At which biaxial strain in the (0001) plane does the in-plane stress of Ge2Sb2Te5 (P-3m1) reach -0.63 GPa, within 0.08 GPa? Calculations with rev-vdW-DF2 in Quantum ESPRESSO answer this. Each candidate setting must come from this list: -1, -0.5, +0.5 and +1 %.

The first run, at -0.5 %, gives -0.41 GPa. The current value is too high. It is known that more stretching needs more tensile stress, so the search shifts to -1 % and finds -0.82 GPa. Neither -1 % nor -0.5 % hits the target within the tolerance, although these neighbouring settings bracket -0.63 GPa. The closest result belongs to -1 %, at -0.82 GPa. Drawing a straight line between the two gives an estimate of about -0.77 % for where the target lies.